The pressure required for a prescribed width of the top valence band in TiO2 (rutile)

The aim is to find the pressure at which the width of the top valence band of TiO2 (rutile) equals 1.74 eV to within 0.01 eV. I use PBE calculations carried out with the unnamed plane-wave code. The settings available to me were -2, -1, 0, 0.9, 4.5, 15, 22.5 and 30 GPa, and I have no results in between.

The initial run at 0 GPa gives a value of 1.56 eV. Since the result is too low and one run does not indicate the direction, I add a run at 0.9 GPa, which gives 1.57 eV.

Drawing a straight line through the two most recent results, I place the target at about 16.20 GPa. The calculation at 15 GPa, the closest setting available, yields 1.68 eV. The last two runs, joined by a straight line, put the target at roughly 22.69 GPa. At 22.5 GPa, the nearest available setting, I find 1.73 eV. The result agrees with 1.74 eV within the tolerance, which concluded the search. In total I made four runs.